The question is at which share of As replaced by Sb the volume per atom of Ga5InAs3P3 (Pm) reaches 24.1 Å³, within 0.1 Å³. Calculations with PBEsol in VASP answer it. Only the settings 0, 33.3, 66.7 and 100 % are available for runs.

The search starts at 100 %. The value there is 24.9 Å³. The first setting tried was the outermost one available. The value it produced was too high. Only one direction is left open. The next run uses 66.7 % and returns 24.0 Å³. This is close enough to the target. No further runs are needed.